The question addressed was which of 14 crystals that contain sodium would have a bulk modulus of 92 GPa with a tolerance of 6 GPa. Calculations with MACE-MPA-0 in MACE were performed on one candidate at a time.

For each candidate, the formation energy obtained in earlier calculations is listed in the table that follows.

```
candidate      structure  formation energy (eV/atom)
NaAgGeS3            P2_1                       −0.53
NaTaNbAgO6            R3                       −2.37
Na3IO              Pm-3m                       −1.37
NaPd2O3             R-3m                       −0.89
NaSrGa6           P4/mmm                       −0.13
NaLaRu2O6           Imm2                       −1.84
Na6Te5O             P31m                       −0.83
NaTa2BiO6          Fm-3m                       −2.33
Na4ZnCdFe2As4      I-42m                       −0.23
Na2AgSn         P6_3/mmc                       −0.16
NaTe2O6            Fd-3m                       −1.25
Na4IrRuO6             C2                       −1.40
CsNaCd8Sb6          Pmmm                       −0.14
Na6CuAgO4            R-3                       −1.11
```

The choice of candidates was guided by earlier results for crystals that contain sodium, in which the bulk modulus was mostly lower where the formation energy was higher.

Starting with Na4ZnCdFe2As4, the calculation gave 32 GPa. The value lay below the target, so the search moved to a lower formation energy. For Na6CuAgO4, with −1.11 eV/atom, the calculation gave 41 GPa. To raise the result, a candidate with a lower formation energy was selected, namely NaLaRu2O6 (−1.84 eV/atom). It gave 166 GPa. By a linear estimate from the two latest results, the target corresponds to a formation energy of about −1.41 eV/atom. The closest remaining candidate, Na4IrRuO6 at −1.40 eV/atom, yielded 88 GPa. The value agreed with the target of 92 GPa, so this crystal was taken as the one sought.